The question here concerns Mg2Pb (antifluorite): what strain along [001] under uniaxial stress brings its density to 5.19 g/cm³, give or take 0.01 g/cm³? Calculations with PET-OMat-S, carried out in UPET 0.3.1, provide the answer. In answering it, we can draw only on calculations at -3, -1.5, 0, +1.5 and +3 %, the settings at which runs are possible.

We begin at 0 %, where the calculation yields 5.15 g/cm³. The result up to this point is too low. It is known that stretching a crystal usually lowers its density, so the setting has to be shifted accordingly, and with -1.5 % the calculation gives 5.19 g/cm³. This meets the target of 5.19 g/cm³ within the tolerance, and so the search is finished.